**Searching crystals of space group Immm that contain nitrogen for a target minimum direct gap**

Which of these 8 crystals of space group Immm that contain nitrogen reaches a minimum direct gap of 2.76 eV, to within 0.06 eV? To find out, we run LDA calculations in CP2K, one crystal after another.

For reference, the candidates and their mean nearest-neighbour distances from earlier calculations are:

| candidate | mean nearest-neighbour distance (Å) |
|---|---|
| Sc2AlN3 | 2.11 |
| Al2GaN3 | 2.01 |
| Al2InN3 | 2.03 |
| Y2AlN3 | 2.21 |
| Sc4InN5 | 2.20 |
| Sc2InN3 | 2.20 |
| AlIn2N3 | 2.15 |
| AlGa2N3 | 2.05 |

For crystals of space group Immm that contain nitrogen, earlier calculations suggest that as mean nearest-neighbour distance rises, minimum direct gap tends to fall. The choice of the next candidate follows this trend.

For AlGa2N3, the first candidate, we get 1.25 eV. Below target. Going to a smaller mean nearest-neighbour distance, we calculate Al2GaN3 (2.01 Å) and get 2.73 eV. This is the crystal we were looking for, and the search ends here.